### Locating the pressure that yields a desired density for SrHfCuO4 (I4mm)

We determine the pressure at which SrHfCuO4 (I4mm) attains a density of 8.157 g/cm³ to within 0.020 g/cm³, using PBEsol in VASP 6.6.1. Calculations are available only at 0, 2.5, 5, 7.5 and 10 GPa.

Starting from 0 GPa, the calculation gives 7.691 g/cm³. 5 GPa is chosen next because the value is too low and pressure raises the density. This run gives 7.933 g/cm³. The last two results, joined by a straight line, meet the target at roughly 9.6 GPa. At 10 GPa, the nearest setting, the calculation yields 8.154 g/cm³. The result is close enough to the target of 8.157 g/cm³, so no further runs are needed.